For MnSn2 (I4/mcm), we search for the strain along [100] under uniaxial stress at which the density equals 8.217 g/cm³ within 0.005 g/cm³. All runs use PBE in GPAW 26.7.0. Only -1, -0.5, 0, +0.5 and +1 % are available as settings for the runs.

The first run, at 0 %, gives 8.207 g/cm³. The current result is too low. We use the fact that stretching a crystal usually lowers its density and choose -1 % as the next setting. This run gives 8.262 g/cm³. The runs at -1 % and 0 % bracket the target. We try -0.5 % in between and obtain 8.234 g/cm³. Between the neighbouring settings -0.5 % and 0 % the result passes the target 8.217 g/cm³, but neither run lands within the tolerance. Of the two, 0 % gives the closer value, 8.207 g/cm³. Interpolating linearly, we place the target at roughly -0.19 %.

The following table collects the runs in the sequence in which they are carried out.

| strain (%) | density (g/cm³) |
|---|---|
| 0 | 8.207 |
| -1 | 8.262 |
| -0.5 | 8.234 |